**Determination of the biaxial strain in the (100) plane at which Hf2SiSnO8 (I-4m2) attains a specified in-plane stress**

The aim is an in-plane stress of 2.3 GPa (tolerance 0.8 GPa) for Hf2SiSnO8 (I-4m2), to be reached by adjusting the biaxial strain in the (100) plane. All runs are carried out with VASP at the PBE level. Only the settings -2, -1, +1 and +2 % can be used for runs.

The first run, at +2 %, gives 5.9 GPa. Because more stretching needs more tensile stress, a value that is too high indicates on which side the search should continue. Accordingly, -1 % is tried next, and -4.4 GPa is obtained.

A straight line through the last two runs reaches the target at about +1.0 %. The nearest available setting, +1 %, gives 2.7 GPa. With this result inside the tolerance, the search is complete after three runs.